Question: at which share of In replaced by Al does the maximum zone-centre vibration frequency of GaIn3P4 (P-43m) reach 429.1 cm⁻¹, within 5.0 cm⁻¹? We answer it with calculations using PBE+D3 in SIESTA. The available settings are 0, 33.3, 66.7 and 100 %. There are no runs at any other setting.

We start at 33.3 %. That gives 404.7 cm⁻¹. 0 % next, since the result is too low and a single run shows no direction. It gives 327.0 cm⁻¹.

Wrong direction. We go to 66.7 %, on the other side, and get 426.2 cm⁻¹. Inside the tolerance. The search finishes after three runs.